The question for this entry: which of 11 sheets that contain platinum has an interlayer binding energy of 0.4761 J/m², within 0.0200 J/m²? We calculate the interlayer binding energy with PBE+D3(BJ) in VASP, one candidate at a time.

From earlier calculations we already know the layer spacing of every candidate. Here they are:

```
candidate	form	layer spacing (Å)
PtBrCl	turned 180°, Br over Br	5.29
PtS2	turned 180°, S over a deeper S	5.15
PtO2	parallel, O over a deeper O	4.23
NiPtSe2	turned 180°, Se over Pt	6.38
Pt2TeS	turned 180°, S over Pt	6.59
PtTeSe	parallel, Te over Te	5.00
Pt2TeSe	turned 180°, Se over Te	6.73
PtSeS	parallel, Se over Pt	5.47
PtSe2	parallel, Se over Se	6.18
PtTe2	turned 180°, Te over Pt	5.46
Pt3Te2Se4	parallel, Se over Te	14.68
```

Among sheets that contain platinum, a larger layer spacing mostly goes with a higher interlayer binding energy, according to earlier results. This tells us where to look first.

First up is PtO2, with a result of 0.4241 J/m². Since we fell short, we look for a larger layer spacing. PtS2, at 5.15 Å, gives 0.4627 J/m². This is within the tolerance, so the search ends with this crystal after two runs.